### Screening crystals of space group R3m for a target minimum direct gap

Which of 15 crystals of space group R3m has a minimum direct gap of 1.8 eV, within 0.1 eV? To answer this, the minimum direct gap of one candidate after another is calculated with PBE+D3(BJ) in CP2K.

Earlier calculations provide the volume per atom for every candidate. These values are collected in the following table.

<table>
<tr><th>candidate</th><th>volume per atom (Å³)</th></tr>
<tr><td>SiPbN2</td><td>15.17</td></tr>
<tr><td>GaAlAs2</td><td>22.88</td></tr>
<tr><td>AlBP2</td><td>15.68</td></tr>
<tr><td>CdPbS2</td><td>30.42</td></tr>
<tr><td>MgAlInO4</td><td>11.34</td></tr>
<tr><td>InGaZnO4</td><td>12.08</td></tr>
<tr><td>AlInP2</td><td>22.88</td></tr>
<tr><td>ZnCdTeSe</td><td>28.64</td></tr>
<tr><td>CuBiTeSe</td><td>30.73</td></tr>
<tr><td>CdHgS2</td><td>25.72</td></tr>
<tr><td>Al5Sb3AsP</td><td>26.00</td></tr>
<tr><td>Zn4CdTe2S3</td><td>24.19</td></tr>
<tr><td>Ga2AsP</td><td>21.65</td></tr>
<tr><td>HgPbTeSe</td><td>38.20</td></tr>
<tr><td>AlBPN</td><td>11.38</td></tr>
</table>

Previous work on crystals of space group R3m indicates that a larger volume per atom usually accompanies a smaller minimum direct gap. This relation helps decide which candidate to try next.

The first calculation, for HgPbTeSe, yields a minimum direct gap of 0.5 eV.

To raise the value toward the target, we move to a smaller volume per atom with Zn4CdTe2S3, whose volume per atom is 24.19 Å³. Its result is 0.3 eV.

The result for Zn4CdTe2S3 moved away from the target, contrary to the rule of thumb, so the volume per atom is evidently not all that counts. The search continues. As the result falls short of the target, we turn to a crystal with a smaller volume per atom, namely MgAlInO4 (11.34 Å³), which yields 2.8 eV.

A straight line through the last two results puts the target at a volume per atom of about 16.48 Å³. Of the candidates left, AlBP2 (15.68 Å³) comes nearest, and it gave 1.6 eV.

A straight line through the last two results puts the target at a volume per atom of about 14.96 Å³. Of the crystals left, SiPbN2 comes nearest (15.17 Å³), and it gives 1.4 eV.

The calculation for SiPbN2 did not follow the rule of thumb, as its result lies further from the target. The volume per atom is thus only a rough guide, and the search proceeds. As the result falls short of the target, we turn to a crystal with a smaller volume per atom, namely AlBPN (11.38 Å³), which yields 1.8 eV.

AlBPN meets the target of 1.8 eV with 1.8 eV, after six runs.